Among 11 crystals that contain yttrium, a crystal with a maximum zone-centre phonon frequency without LO shift of 193.71 cm⁻¹ (tolerance 20.00 cm⁻¹) is sought. Candidates are calculated one after the other with PET-MAD-S 1.6 using UPET 0.3.1.

Earlier calculations have given the mean nearest-neighbour distance for every candidate. These values are collected below.

```
candidate	mean nearest-neighbour distance (Å)
YAl3 (Cu3Au type)	3.0054
YSc5N6 (P2/m)	2.2441
KYPt2As2 (Pmm2)	2.6717
Y5Si3B (P6_3/mcm)	2.8297
Y3AgAs2Te2 (P-4m2)	2.8126
Ca2Y2Sb2C (P-6m2)	2.7680
YAl2InN4 (P3m1)	1.9650
YGe2Pb2 (P-3m1)	2.8514
Y4PTe3 (Pm-3m)	3.0229
LaYPt4Ge4 (P4mm)	2.6470
Y2MgGeS6 (P-6m2)	2.5158
```

For crystals that contain yttrium, a lower maximum zone-centre phonon frequency without LO shift has mostly been found together with a larger mean nearest-neighbour distance in earlier results, and candidates are chosen on this basis.

The search is begun with Ca2Y2Sb2C, for which 414.10 cm⁻¹ is obtained.

Since the result is too high, a larger mean nearest-neighbour distance is required. The candidate Y4PTe3 (3.0229 Å) gives 187.85 cm⁻¹.

The target, 193.71 cm⁻¹, is met by this crystal, which is therefore the one sought.